## Finding the pressure that gives Si4Ge4PbC (R3m) a desired lattice parameter c

We ask at which pressure the lattice parameter c of Si4Ge4PbC (R3m) reaches 56.547 Å, within 0.060 Å, and answer this with PBE+rVV10L calculations in VASP 6.6.1. Runs are available at 0, 2, 4 and 6 GPa and at no other settings.

A first run at 0 GPa returns 57.116 Å. The value so far is too high. Since pressure usually shortens the lattice parameters, the next run moved to 2 GPa, which gave 56.544 Å. This meets the target of 56.547 Å within the tolerance, which concludes the search. If we interpolate between the calculated points, a value of exactly 56.547 Å corresponds to about 1.99 GPa.